Calculations with r2SCAN, run in GPAW 26.7.0, are used to find the thickness of a film with (110) faces that gives SiO2 (I-42d) an ionisation energy of 7.75 eV within 0.03 eV. The available settings are limited to 5.3, 7.1, 8.8 and 10.6 Å, and no runs can be made at other values.

Starting at 7.1 Å, the result is 8.32 eV. The result exceeds the target. To find which way to go, a further run is made at 5.3 Å, which gives 7.75 eV. This is within the tolerance, and the search ends here.